At which biaxial strain in the (0001) plane does the volume per atom of Zn2CdHgTe4 (R3m) reach 32.01 Å³, within 0.05 Å³? This is determined here through PBEsol calculations in VASP. Results can be obtained at 0, +0.75, +1.5 and +2.25 %. Intermediate or additional settings are not available.

The first run, at 0 %, gives 31.12 Å³. At this stage the result is too low. It is known that stretching a crystal usually gives it more volume. The search therefore moves to +0.75 %, where the value is 31.42 Å³.

On a linear estimate from the last two runs, about +2.22 % is required. The run at +2.25 %, closest to this, gives 32.02 Å³. The target is thereby reached within the tolerance, which ends the search after a total of three runs.